Elastic constant C11 search among crystals that contain oxygen

Task: find which of 14 crystals that contain oxygen has an elastic constant C11 of 332 GPa, within 10 GPa. Elastic constant C11 calculated one candidate at a time with r2SCAN in the unnamed code.

Earlier calculations give the following formation energy for the candidates.

```
candidate             structure  formation energy (eV/atom)
BaSnO3         cubic perovskite                       -2.46
PbZrO3         cubic perovskite                       -2.66
Mg4SiGeO8                 F-43m                       -2.79
SrMnSO6                    P312                       -1.94
BaTaO3         cubic perovskite                       -3.14
AlGaIn2O6                 P-6m2                       -2.26
LiAgO                    I4/mmm                       -1.12
Ba2Fe2Se2Cl2O            I4/mmm                       -1.72
GeSnO4                  P-42_1m                       -1.80
YCuO2                      R-3m                       -2.60
Ca2AlRuO6                 Fm-3m                       -2.56
CrBiO3                      R32                       -1.64
SnO2                      I-42d                       -1.40
SrTiO3                   I4/mcm                       -3.46
```

Previous results for crystals that contain oxygen: higher formation energy, mostly lower elastic constant C11. Used to order the candidates.

1. The first candidate, Ba2Fe2Se2Cl2O, gives 84 GPa.
2. This is too low, so the next candidate has a lower formation energy: SrTiO3, with -3.46 eV/atom. It gives 334 GPa.

Accepted as the crystal looked for. Total: two runs.